Finding the share of As replaced by P at which HfNi4As2 (P4_2/mnm) has a given volume per atom

Exercise: at which share of As replaced by P does the volume per atom of HfNi4As2 (P4_2/mnm) reach 12.129 Å³, within 0.060 Å³? We answer this with calculations using PET-OMat-S in UPET. A calculation is possible at 0, 25, 50, 75 and 100 %, but at no other setting.

The first setting is 50 %. The value there is 12.725 Å³. This is too high. One run does not show which way to go. So a second run is made at 0 %. It gives 13.272 Å³. We moved away from the target. We turn around and try 75 %. The result is 12.429 Å³. Right direction, not far enough. Next is 100 %, which gives 12.128 Å³. That is within the tolerance, and no further run is needed.